The target is a mean nearest-neighbour distance of 2.421 Å ± 0.001 Å for NbW2MoS8 (P3m1). The pressure is varied, and each setting is evaluated with GFN1-xTB in tblite. Of all conceivable settings, runs are possible only at 0, 1, 2 and 4 GPa.

An initial calculation at 1 GPa resulted in 2.424 Å. Because pressure usually brings the atoms closer together, a result that is too high indicates on which side the next setting lies. 4 GPa was therefore run, giving 2.413 Å. A straight line through the last two runs reaches the target at about 1.8 GPa. The nearest available setting, 2 GPa, gave 2.420 Å. The target of 2.421 Å is thereby met within the tolerance, and the search was stopped.